Calculations with SevenNet-l3i5+D3(BJ) in SevenNet 0.13.0 were used to find the biaxial strain in the (0001) plane at which the mean nearest-neighbour distance of AlAgO2 (P6_3/mmc) is 2.007 Å, within 0.002 Å. There are no runs outside 0, +1.5, +3 and +4.5 %, so intermediate settings cannot be checked.

The initial calculation at 0 % gives 1.972 Å. Current result: too low. Stretching a crystal usually moves its atoms apart, so the correction points one way, and +3 % is the next run. It gives 1.995 Å. From a linear estimate the target lies at about +4.6 %, so next is +4.5 %, the closest available. It gives 2.007 Å. The target was 2.007 Å, and this result is within the tolerance, which ends the search.

The full list of runs, in order of execution:

```
strain (%)  mean nearest-neighbour distance (Å)
0                                         1.972
3                                         1.995
4.5                                       2.007
```